A search was made among 15 crystals that contain iron for a density of 7.3 g/cm³, within 0.3 g/cm³, with each candidate calculated in turn using PET-OMat-S in UPET. For all candidates, the mean atomic mass was available beforehand. The values are listed below.

| candidate | mean atomic mass (u) |
|---|---|
| Zr2FeNi3 (R-3m) | 69.06 |
| Sr2FeOsO6 (Fm-3m) | 51.73 |
| FeCoNiCu (Pmm2) | 59.25 |
| Fe3C (R-3c) | 44.89 |
| Fe4Co2NiPt (C2/m) | 74.38 |
| FeCoRuGe (F-43m) | 72.12 |
| CaMnFeP2 (I-4m2) | 42.56 |
| Fe2CoSn3 (Cmmm) | 87.79 |
| MnFe5Co2Pt2 (P4/mmm) | 84.22 |
| FeCo4 (C2/m) | 58.32 |
| Fe4Ni3Pt (I4/mmm) | 74.32 |
| AlFeAsN (P3m1) | 42.94 |
| Fe3Pt2Re3 (Amm2) | 139.54 |
| MnFe2Ni9 (P4/mmm) | 57.91 |
| Fe2TeSe (P-6m2) | 79.57 |

Earlier results for crystals that contain iron showed that those with a higher mean atomic mass mostly had a higher density, and this guided the choice of candidates.

For AlFeAsN, the first candidate, the calculated density was 4.5 g/cm³.

The value lay below the target, so the search moved to a higher mean atomic mass. For FeCoRuGe, with 72.12 u, the calculation gave 9.4 g/cm³.

By a linear estimate from the two latest results, the target corresponds to a mean atomic mass of about 59.61 u. The closest remaining candidate, FeCoNiCu at 59.25 u, yielded 8.7 g/cm³.

As the value exceeded the target, the next candidate was Fe3C, whose mean atomic mass was lower at 44.89 u. The result was 7.4 g/cm³.

This crystal satisfied the requirement of 7.3 g/cm³, and the search closed after four runs.